Which of 14 crystals of four elements has an effective electron mass of 0.8 mₑ, within 0.1 mₑ? We calculate the effective electron mass for one candidate at a time, with optB88-vdW in VASP. Each candidate's band gap is known from earlier calculations and is shown below.

```
candidate    structure  band gap (eV)
AlInCu2Te4         I-4          0.406
KLiNb2O6            R3          2.771
YScGaN3           P3m1          0.898
GaBAsN            Amm2          1.433
AlBAsN            Amm2          1.486
Th2BrN2Cl         P4mm          2.479
Cs2SnPbCl6      P4/mmm          1.345
NaLiNb2O6           R3          3.081
AlAgSeS     I2_12_12_1          1.462
GeBi3SbTe7        P3m1          0.377
InBAsN            Amm2          0.710
In4SeC2S           I-4          0.299
NaGa2AgTe4         I-4          0.601
CaPbB4C4          I422          0.360
```

Among crystals of four elements, a larger band gap mostly goes with a larger effective electron mass, according to earlier results. This helps us choose.

Candidate one is InBAsN, and its effective electron mass is 0.2 mₑ. This lies below the target. A crystal with a larger band gap comes next, namely AlBAsN (1.486 eV), and the result is 0.6 mₑ. Too low. We pick a crystal with a larger band gap, Th2BrN2Cl (2.479 eV), and get 0.7 mₑ. That is close enough to the target of 0.8 mₑ, so this crystal is the answer.